Using GPAW with PBE0@PBE, candidates among 13 crystals that contain magnesium are calculated one by one until one has a band gap of 4.183 eV, within 0.200 eV. Structures used here were first relaxed at the PBEsol level.

For each candidate the table gives the mean atomic mass, which is known beforehand.

| candidate | structure | mean atomic mass (u) |
|---|---|---|
| Mg2ZnHgSe4 | Cm | 78.81 |
| Mg4Ga2O7 | P6_3/mmc | 26.82 |
| MgGeO3 | Cmcm | 28.99 |
| Mg2SeS | R3m | 39.91 |
| MgZrN2 | R-3m | 35.89 |
| K2MgCl2F2 | I4/mmm | 30.20 |
| MgZnCd2Se4 | I-4 | 78.80 |
| LiMgN | Pnma | 15.08 |
| MgAlGaO4 | Imma | 26.43 |
| Mg2TeS | R3m | 52.07 |
| MgZn3O4 | P-43m | 35.56 |
| Rb2Mg2I3Br3 | P-6m2 | 84.00 |
| MgPb2Se2S | Immm | 104.78 |

Choice of candidate uses a trend from earlier results: among crystals that contain magnesium, those with a higher mean atomic mass mostly have a smaller band gap.

For MgZnCd2Se4, taken first, the band gap is 2.820 eV. The result is below target. Next comes Mg2SeS, whose mean atomic mass is lower at 39.91 u, and it gives 4.371 eV. This is the crystal that was looked for, so the search stops here.